# The strain normal to the plane of TaNbV3Mn (R3m) as a function of biaxial strain in the (0001) plane: locating the target

This part of the work searches over biaxial strain in the (0001) plane for TaNbV3Mn (R3m) until its strain normal to the plane matches 1.6 % to within 0.2 %, using PBE calculations in CP2K. Only -2, -1, +1 and +2 % are open to us as settings for the runs.

At −1 %, the starting point, the result is 1.0 %. So far the result is too low. Since a crystal that is stretched in a plane usually gets thinner across it, we moved to −2 % next, and that gave 2.1 %. No setting meets the tolerance. The neighbours −2 % and −1 % bracket the target of 1.6 %, with −2 % nearer at 2.1 %. Drawing a straight line between their results, we would expect 1.6 % at about −1.5 %.